The aim is to find, among 10 crystals that contain manganese, a crystal with a transverse speed of sound of 2.72 km/s within 0.02 km/s. Candidates are calculated one after another with PET-OMat-S in UPET.

For each candidate, the volume per atom is already available from earlier calculations.

\begin{tabular}{lr}
\hline
candidate & volume per atom (Å³) \\
\hline
Mn3Ru3AsP2 (P-6) & 13.6 \\
MnCoNiPd (Pmmm) & 12.5 \\
MnPtSiGe (P2\_1) & 14.2 \\
MnFeCo2Ni2Pt2 (Pmmm) & 12.5 \\
HfMn3Fe3Ge6 (P2) & 14.0 \\
MnFeCo2 (Pmmm) & 10.6 \\
Mn2Fe5Co (C2/m) & 11.3 \\
MnFe2Ni8Pd (P4mm) & 11.5 \\
ScTaMnCo (P4mm) & 14.8 \\
Mn2FePt (Pmmm) & 11.9 \\
\hline
\end{tabular}

For crystals that contain manganese, earlier results suggest that the volume per atom and the transverse speed of sound tend to move in opposite directions. Candidates with a larger volume per atom are therefore expected to have a lower transverse speed of sound.

Calculating MnFeCo2 first gives a transverse speed of sound of 3.50 km/s. This is too high, so a crystal with a larger volume per atom is tried next: HfMn3Fe3Ge6, whose volume per atom is 14.0 Å³. It gives 3.08 km/s. Too high. A larger volume per atom should help, so ScTaMnCo (14.8 Å³) comes next and yields 2.72 km/s. The result is close enough to 2.72 km/s, so this crystal is the one the search was looking for.